This search looked among 13 crystals that contain titanium for one with a maximum zone-centre phonon frequency without LO shift of 572 cm⁻¹, within 20 cm⁻¹, calculating one candidate after another with PET-MAD-S 1.6 in UPET. For all candidates the mean atomic mass was known in advance:

```
candidate    structure  mean atomic mass (u)
Ti3NbSi8            Cm                 38.43
TiPtGe2         Pmn2_1                 97.05
HfTiGe2           Amm2                 92.90
Rb4TiPtF12       P-3m1                 45.16
HfTi2TaN4        I-4m2                 63.90
Ti2NbMoC4         P2/m                 41.58
ZrTiNb4Si12         P2                 47.10
BaTiF6            P2/m                 37.40
TiTaIr4          F-43m                166.28
Ti3W4             Fmmm                125.57
Ti3Ta3Al2C4      P-3m1                 65.70
TiNb2MoN4         P3m1                 48.21
Ti4CN2           I-4m2                 33.07
```

Earlier results for crystals that contain titanium showed that those with a higher mean atomic mass mostly had a lower maximum zone-centre phonon frequency without LO shift. This guided the choice of candidates.

1. For HfTiGe2, the first candidate, the maximum zone-centre phonon frequency without LO shift came out as 270 cm⁻¹.
2. This was too low, so a crystal with a lower mean atomic mass came next: Ti4CN2, whose mean atomic mass was 33.07 u. It gave 642 cm⁻¹.
3. By a straight line through the last two points, the target lay at a mean atomic mass of about 44.33 u. Among the remaining candidates Rb4TiPtF12 was nearest (45.16 u) and gave 607 cm⁻¹.
4. From the last two results, a linear estimate placed the target near a mean atomic mass of 57.25 u. The candidate closest to this, HfTi2TaN4 with 63.90 u, gave 559 cm⁻¹.

That result was within the tolerance, and the search among the crystals ended with this one.